What we set out to find was the biaxial strain in the (0001) plane that brought the density of LiTa2AgO6 (R32) to 8.052 g/cm³ within 0.020 g/cm³, using PBEsol calculations in SIESTA. Only the settings -1.5, 0, +1.5 and +3 % are admissible for the calculations.

We opened with a run at 0 %. It returned 8.332 g/cm³. Since stretching a crystal usually lowers its density, and our value was too high, we went to +1.5 % next. It came out at 8.194 g/cm³. Going by a straight line through the two latest results, the target sat at roughly +3.0 %. The closest setting on offer was +3 %, which came out at 8.052 g/cm³. That landed within the tolerance, which ended the search.